For Se (P3_221), we search for the biaxial strain in the (0001) plane that gives a strain normal to the plane of 0.314 % within 0.050 %, calculating each setting with PBE+D3(BJ) in Quantum ESPRESSO 7.5. Keep in mind that calculations are available only at -1, -0.5, +0.5 and +1 %, so the answer has to be one of these settings.

At −1 %, the first calculation yields 0.565 %. So far the result is too high. Recall that a crystal that is stretched in a plane usually gets thinner across it. Following that, we try −0.5 % next and obtain 0.283 %. The result lies within the tolerance, and we are done.